Our candidates are 12 crystals that contain sulfur. The goal is a band gap of 1.90 eV, within 0.09 eV. Each calculation uses HSE06@PBE in GPAW 26.7.0 and covers one crystal. The geometry of each crystal was relaxed earlier, using PBE.

We do not need to calculate the mean atomic mass. It is known for all candidates:

| candidate | structure | mean atomic mass (u) |
|---|---|---|
| RbHf2AlS6 | P4/mmm | 66 |
| PbAs2S4 | Pnma | 69 |
| GaIn3S6 | R3 | 61 |
| NaS | P6_3/mmc | 28 |
| Mg3ZnSeS3 | Amm2 | 39 |
| SnSeS | R3m | 77 |
| ZrHf3S8 | P-4m2 | 74 |
| Na2LiBi3S6 | C2/m | 73 |
| Ca2SeSO6 | Pmn2_1 | 29 |
| Li5TaS5 | C2/m | 34 |
| Al3GaIn4S12 | R3 | 50 |
| GeSnSb4S8 | P1 | 67 |

We can lean on earlier results for crystals that contain sulfur. In those, crystals with a higher mean atomic mass mostly had a smaller band gap. The choice follows this trend.

The first candidate is Mg3ZnSeS3. Its band gap comes out as 3.37 eV. We are above the target. So we look for a higher mean atomic mass. GaIn3S6, at 61 u, gives 1.02 eV. From the last two results, a straight line points to a mean atomic mass of roughly 53 u. We take Al3GaIn4S12, with 50 u, as the closest. It gives 1.85 eV. This is the crystal we were looking for.